## Finding the biaxial strain in the (100) plane that gives W2SeS3 (Cm) the wanted density

To find out at which biaxial strain in the (100) plane the density of W2SeS3 (Cm) equals 8.70 g/cm³ within 0.03 g/cm³, a series of PET-OMAD-S+D3(BJ) runs was made in UPET 0.3.1. Runs exist for -2, -1, 0, +1 and +2 % and for no other settings.

At 0 %, the first result is 8.81 g/cm³. So far the result is too high. We know that stretching a crystal usually lowers its density, so the search moves to +1 %. That run gives 8.68 g/cm³. That is within the tolerance, so the search stops here.